The objective was a volume per atom of 11.437 Å³ (tolerance 0.050 Å³) for LiCoSeO (R3m), adjusted through the pressure. Runs were done in Quantum ESPRESSO 7.5 with PBEsol. Runs were restricted to 0, 1.5, 3, 4.5 and 6 GPa.

A first calculation at 0 GPa returned 12.345 Å³. Because pressure lowers the volume per atom, and because the value so far was too high, the search continued with 1.5 GPa. This run gave 11.970 Å³. A straight-line estimate through the last two results gave roughly 3.6 GPa. Rounded to the nearest available setting, 3 GPa, this yielded 11.683 Å³. A straight line through the last two runs reached the target at about 4.3 GPa. The nearest available setting was 4.5 GPa, which gave 11.450 Å³. This was within the tolerance, and the search ended after four runs.